The question considered here is which of 11 crystals of space group I4/mmm has a density of 1.65 g/cm³, within 0.40 g/cm³. The density is calculated for one candidate at a time with PBE in the unnamed plane-wave code.

Each candidate is listed below with its mean atomic mass, a quantity already known:

```
candidate,mean atomic mass (u)
RbAl4H5,19.8
RePb2,200.2
LaH,70.0
HfH2,60.2
TiRu2,83.3
AlAs5,66.9
Sc3C,36.7
HfPb2,197.6
AlAs2,58.9
Yb,173.1
KCd2,88.0
```

The selection is guided by a trend found earlier for crystals of space group I4/mmm: those with a higher mean atomic mass tend to have a higher density.

Yb is calculated first and gives 8.06 g/cm³. The value lies above the target. The search therefore turns to AlAs5, whose mean atomic mass of 66.9 u is lower, and obtains 5.21 g/cm³. As the result exceeds the target, the next candidate should have a lower mean atomic mass. RbAl4H5, with 19.8 u, gives 1.90 g/cm³. Since this result is within the tolerance, the crystal in question is the one looked for.